**How thickness of a film with (11-20) faces controls the band gap of HgZnTe2 (R3m)**

We look for the thickness of a film with (11-20) faces that gives HgZnTe2 (R3m) a band gap of 1.619 eV, to within 0.040 eV. Each run is a PBE calculation in the unnamed plane-wave code. We may pick from 4.5, 6.8, 9 and 11.3 Å. No other setting can be run.

Run one is at 11.3 Å. It yields 0.815 eV. Because the first run sat at the end of the range and came out too low, only one side can be searched. 6.8 Å is tried next. It yields 1.041 eV. Right direction, too short a step. We go on to 4.5 Å and get 1.640 eV. Close enough. The target of 1.619 eV is reached, and the search ends after three runs.